Which of the crystals of space group I4/mmm meets a target Sommerfeld coefficient

Target: a Sommerfeld coefficient of 1.1 mJ/(K²·mol of atoms), within 0.2 mJ/(K²·mol of atoms). Candidates: 9 crystals of space group I4/mmm. Method: PBEsol+DMFT in w2dynamics, one calculation per candidate. The structures used here had been relaxed beforehand with a different method, r2SCAN. The DMFT results are for the paramagnetic state at 600 K.

Each candidate's quasiparticle mass enhancement is available from earlier work, summarised here:

```
candidate    mass enhancement
Ca2VO4                  2.000
CaNi2Ge2                1.219
V2W                     1.213
TiGa5Cu2                1.079
Sc2Ga4FeGe2             1.145
Pt2Mo                   1.284
ZrTi3N4                 1.193
Sr3Ru2O7                2.615
Co2Ni5Pt                2.997
```

The choice is guided by a trend seen earlier for crystals of space group I4/mmm: those with a larger quasiparticle mass enhancement tend to have a larger Sommerfeld coefficient.

The first candidate is CaNi2Ge2, with a Sommerfeld coefficient of 1.6 mJ/(K²·mol of atoms).

That is too high, so a crystal with a smaller quasiparticle mass enhancement is next: ZrTi3N4, whose quasiparticle mass enhancement is 1.193. It gives 1.2 mJ/(K²·mol of atoms).

This crystal meets the target, so the search is done.